Calculations with PBEsol in VASP 6.6.1 were used to find the share of Ga replaced by Al that brought the lattice parameter c of Ga2PbO4 (Ama2) to 5.1736 Å, within 0.0080 Å. Runs were possible only at 0, 25, 50, 75 and 100 %.

The series began at 0 %, with a result of 5.2527 Å.

The result of the first run, made at an end of the range of settings, was too high. That left only the settings on one side. 25 % was tried next and gave 5.2133 Å.

A straight line through the last two runs reached the target at about 50 %. The nearest available setting was 50 %, which gave 5.1720 Å.

That met the target within the tolerance. The search was closed after three runs.